This section searches 12 crystals of space group P31m for a crystal with a band gap of 0.486 eV, allowing a deviation of 0.100 eV. Calculations with r2SCAN in the unnamed code are carried out for one candidate after another. The table below lists the formation energy of each candidate, taken from earlier calculations.

| candidate | formation energy (eV/atom) |
|---|---|
| In6AsN5 | -0.065 |
| Ga6Sb3As2P | -0.290 |
| MgZn5Te3S3 | -0.758 |
| AlGa2In3P6 | -0.443 |
| Al6AsN5 | -1.287 |
| Ga6AsN5 | -0.461 |
| In6Sb3AsP2 | -0.254 |
| Sc3AlIn2N6 | -1.246 |
| AlGa3In2As6 | -0.438 |
| Si3Ge6SnPb2 | 0.215 |
| Ga6As3P2N | -0.395 |
| B6PN5 | -0.823 |

Among crystals of space group P31m, a higher formation energy has mostly gone with a smaller band gap in earlier results, and the search makes use of this.

The first candidate is Si3Ge6SnPb2, whose band gap comes out as 0.000 eV.

The result lies below the target, so the search turns to In6AsN5, whose formation energy of -0.065 eV/atom is lower. Its calculated value is 0.000 eV.

This is too low, so the next candidate should have a lower formation energy: Ga6Sb3As2P, with -0.290 eV/atom. It gives 0.000 eV.

The value falls short of the target. The next choice is AlGa2In3P6, which has a lower formation energy of -0.443 eV/atom, and the calculation gives 1.422 eV.

A straight line through the last two results places the target at a formation energy of about -0.342 eV/atom. Of the remaining candidates, Ga6As3P2N comes nearest, with -0.395 eV/atom, and it gives 0.224 eV.

Since the result is below the target, a crystal with a lower formation energy is chosen next. This is AlGa3In2As6, whose formation energy is -0.438 eV/atom, and its result is 0.509 eV.

That result is within the tolerance, so this is the crystal that was sought.